TaRu (Imma): finding the share of Ru replaced by Os that gives the wanted lattice parameter b

At what share of Ru replaced by Os does the lattice parameter b of TaRu (Imma) reach 9.130 Å, within 0.007 Å? We answer this with PET-MAD-S 1.6 calculations in UPET 0.3.1. Only a fixed set of settings can be run: 0, 25, 50, 75 and 100 %.

First run: at 25 %, we get 9.228 Å. This is above the target. One point alone shows no direction, so we add a run at 0 %. It gives 9.260 Å. We moved away from the target, so we go the other way. At 75 % we get 9.169 Å. Right direction, not far enough. We continue to 100 % and get 9.128 Å. That is within the tolerance, so the search stops here.